### Selecting among crystals of space group C2 that contain carbon by minimum direct gap

Which of 9 crystals of space group C2 that contain carbon has a minimum direct gap of 0.68 eV, within 0.09 eV? To answer this, the minimum direct gap is calculated for one candidate at a time with r2SCAN in VASP. Each structure had first been relaxed with PBE.

Each candidate is listed below together with its mean atomic mass, which is already known.

```
candidate    mean atomic mass (u)
GeCO4                       24.77
Cu4SiCO6                    32.52
GeTe4C                      99.17
Si2SnCO8                    26.24
Mg2C2S3O3                   21.68
Ge2CO6                      28.14
Sn2CO6                      38.38
SiGe7Sn2C10                 44.70
Si2CO6                      18.24
```

In earlier results for crystals of space group C2 that contain carbon, a smaller minimum direct gap was mostly found where the mean atomic mass was higher. This relation, limited to crystals of space group C2 that contain carbon, is used to select candidates.

The first calculation, for SiGe7Sn2C10, yields 1.72 eV.

This is too high, so the next candidate has a higher mean atomic mass: GeTe4C, with 99.17 u. It gives 0.70 eV.

The search therefore ends here, after two runs, with this crystal as the answer.